# Selecting from crystals that contain hafnium by volume per atom

The question is which of 11 crystals that contain hafnium has a volume per atom of 12.948 Å³. A tolerance of 0.400 Å³ is allowed. Each candidate is calculated one at a time with MS2 in GPAW.

The following table shows the mean atomic mass for each candidate. These values are known in advance.

```
candidate	structure	mean atomic mass (u)
Hf2CoNi2Si4	Imm2	72
Hf3N4	Fd-3m	84
HfMo	CsCl type	137
BaSrHf2O6	Fm-3m	68
HfN	rock salt	96
HfPt2Sn	Heusler	172
HfNiSn	half-Heusler	119
HfGe	zinc blende	126
HfO2	fluorite	70
HfO2	P4_2/nmc	70
HfGaAu	half-Heusler	148
```

We limit the rule to crystals that contain hafnium. For these, earlier results show that a higher mean atomic mass mostly means a larger volume per atom. The next candidate is chosen accordingly.

1. We start with HfO2 (fluorite). The result is 10.718 Å³.
2. This is too low. So a crystal with a higher mean atomic mass comes next. That is Hf3N4, with a mean atomic mass of 84 u. It gives 13.132 Å³.

This matches the target of 12.948 Å³. The crystal sought is found after two runs.